For CdTe (zinc blende), we seek the biaxial strain in the (001) plane that yields a phonon-limited electron mobility at 300 K in the strained plane of 1287.1 cm²/(V s) to within 0.6 cm²/(V s), by means of PBEsol calculations in Quantum ESPRESSO. Mobilities combine HSE06 bands (VASP) with GGA electron–phonon couplings (Quantum ESPRESSO). The search is restricted to the discrete settings 0, +1.2, +2.4 and +3.6 %.

At +1.2 %, the first run returns 1285.7 cm²/(V s). The value is too low. Since one run alone does not show which way to proceed, a further run is made at 0 %, which yields 1287.3 cm²/(V s).

The result agrees with 1287.1 cm²/(V s) to within the tolerance, so the search ends here, after two runs in total. The interpolated setting for exactly 1287.1 cm²/(V s) is approximately +0.15 %.